The aim is to find, among 10 crystals of four elements, a crystal with an effective electron mass of 1.108 mₑ within 0.040 mₑ. Candidates are calculated one after another with PBEsol in Quantum ESPRESSO.

For each candidate, the minimum direct gap is already available from earlier calculations.

```
candidate   structure  minimum direct gap (eV)
Rb2CaHfSe4       C2/m                     1.02
Na2Li2SO          R3m                     2.25
CaMgTi2O6        Imm2                     2.41
ZrHfGeO6         P3m1                     2.29
BaW2PbO8          I-4                     3.84
YSc3In2N6        C2/m                     0.66
La2ScAlSe6      Fm-3m                     0.70
Ti2AlAuO6        Pmm2                     1.39
Mg4SbNCl2       I-4m2                     0.66
CsRbPb2Br6     P4/mmm                     1.42
```

Among crystals of four elements, a larger minimum direct gap mostly goes with a larger effective electron mass, according to earlier results. The search uses this to choose the next candidate. For La2ScAlSe6, the first candidate, the calculated effective electron mass is 0.396 mₑ. Since the value is too low, we turn to CsRbPb2Br6, with a larger minimum direct gap of 1.42 eV. The result is 0.191 mₑ. Against expectation, CsRbPb2Br6 gives a value further from the target, so the minimum direct gap is only part of the picture. The search continues. To bring the value up, the search moves to a larger minimum direct gap. With 2.41 eV, CaMgTi2O6 is chosen, and it gives 0.888 mₑ. The value falls short of the target, so the next choice is BaW2PbO8, whose minimum direct gap is larger at 3.84 eV. Its result is 1.142 mₑ. This crystal is the one that was looked for, and the search ends here.